Looking through point defects in crystals that contain lead for a given defect formation energy

Here 10 point defects in crystals that contain lead are checked one at a time for a defect formation energy of 2.47 eV, to within 0.10 eV, using PBEsol in CP2K 2026.2. For reference, the table below gives the outward shift of the neighbours of the candidates, taken from earlier calculations.

| candidate | crystal structure | defect | mean outward shift of neighbours (Å) |
|---|---|---|---|
| PbSe | rock salt | Se vacancy, cell of 31 atoms | −0.1 |
| Ge2PbC3 | P3m1 | Ge vacancy (site 2 of 2), cell of 23 atoms | 0.1 |
| SnPb3S4 | P4/mmm | S vacancy (next to 5 Pb and 1 Sn), cell of 31 atoms | −0.1 |
| SnPb5Se2S4 | Cmmm | Sn-on-Se antisite (site 1 of 2), cell of 24 atoms | 0.0 |
| PbTe | rock salt | Pb-on-Te antisite, cell of 32 atoms | 0.0 |
| Au2Pb | cubic Laves | Au vacancy, cell of 23 atoms | 0.0 |
| SnPbO3 | cubic perovskite | Pb vacancy, cell of 39 atoms | 0.2 |
| PbClF | P4/nmm | Pb vacancy, cell of 23 atoms | 0.2 |
| Pb4Se3S | Pmmm | S-on-Se antisite (site 1 of 2), cell of 32 atoms | 0.0 |
| Ge3PbTe4 | Cm | Pb-on-Te antisite (site 2 of 3), cell of 24 atoms | 0.0 |

Earlier results for point defects in crystals that contain lead show that those with a larger outward shift of the neighbours mostly have a higher defect formation energy. We use this to choose the next candidate.

1. The first candidate is the Se vacancy in PbSe. Its defect formation energy comes out at 2.16 eV.
2. The last result sits below the target. Next comes the Sn-on-Se antisite in SnPb5Se2S4, with its larger outward shift of the neighbours of 0.0 Å, and it gives 2.41 eV.

This crystal meets the target, and we stop.